### The defect formation energy across antimony interstitials: a search for one value

The task: find, among 8 antimony interstitials, a crystal whose defect formation energy is 2.11 eV, within 0.04 eV. Each candidate gets its own PBE+D3(BJ) calculation in VASP 6.6.1. From earlier calculations, each candidate has the following maximum shift of a host atom:

| candidate | crystal structure | defect | max. shift of a host atom (Å) |
|---|---|---|---|
| Sb4Te5S | P1 | Sb interstitial, cell of 31 atoms | 2.669 |
| ScSb3Te2Se4 | R3m | Sb interstitial, cell of 31 atoms | 0.363 |
| Sb2Te3 | Pnma | Sb interstitial, cell of 41 atoms | 0.603 |
| InSbTe3 | R3m | Sb interstitial, cell of 36 atoms | 0.451 |
| BiSb3Te6 | Cm | Sb interstitial, cell of 31 atoms | 0.723 |
| Sb2TeSe2 | R-3m | Sb interstitial, cell of 36 atoms | 0.730 |
| Sb4Te3Se3 | C2/m | Sb interstitial, cell of 31 atoms | 1.214 |
| Sb4Te5Se | R-3m | Sb interstitial, cell of 31 atoms | 0.375 |

Among antimony interstitials, a larger maximum shift of a host atom mostly goes with a lower defect formation energy, according to earlier results. This guides our next pick. Our first choice, the Sb interstitial in Sb4Te5Se, yields 2.32 eV. That is too high, so we turn to a crystal with a larger maximum shift of a host atom: the Sb interstitial in BiSb3Te6, with 0.723 Å. It gives 1.50 eV. The last two results, on a straight line, place the target at a maximum shift of a host atom near 0.464 Å. The Sb interstitial in InSbTe3 lies closest with 0.451 Å and gives 1.65 eV. The three runs do not produce a match. We expect the wanted crystal to have a maximum shift of a host atom between 0.375 Å and 0.451 Å, based on the results so far and the guiding rule, yet no untried candidate falls between these values. The closest result remains 2.32 eV, for the Sb interstitial in Sb4Te5Se.